# Screening crystals that contain silicon by effective electron mass

Using SIESTA at the PBEsol level, we looked for a crystal among 13 crystals that contain silicon whose effective electron mass is 1.027 mₑ, within 0.060 mₑ, one calculation at a time. The geometries used here come from an earlier relaxation with LDA.

For each candidate, the minimum direct gap from earlier calculations is as follows:

```
candidate,minimum direct gap (eV)
LuTaSi2O8 (I-4m2),3.7
HfSi2GeSn2N8 (Pm),1.8
ScTaSi2O8 (I-4m2),4.0
YTaSi2O8 (I-4m2),3.6
ZrSi7C8 (P3m1),1.0
Si9Ge (R3m),1.4
Hf2SiGeO8 (I-4),4.6
HfSi7C8 (P3m1),1.2
Zr3Si3N8 (R3),2.4
HfSiSnO6 (P2),3.6
SiGeSn2O8 (I-4),1.8
TaAlSi2O8 (I-4m2),4.3
Hf3Si3N8 (R3),2.7
```

The choice is guided by earlier results for crystals that contain silicon: in these, a larger minimum direct gap usually comes with a larger effective electron mass.

First up is SiGeSn2O8: its effective electron mass comes out at 0.216 mₑ.

The result is below the target, so we moved to LuTaSi2O8, whose minimum direct gap is larger at 3.7 eV. It gives 1.671 mₑ.

A linear estimate from the last two points suggests a minimum direct gap near 2.9 eV. The closest remaining candidate is Hf3Si3N8, at 2.7 eV, giving 1.019 mₑ.

This is the crystal sought, so the search ends here.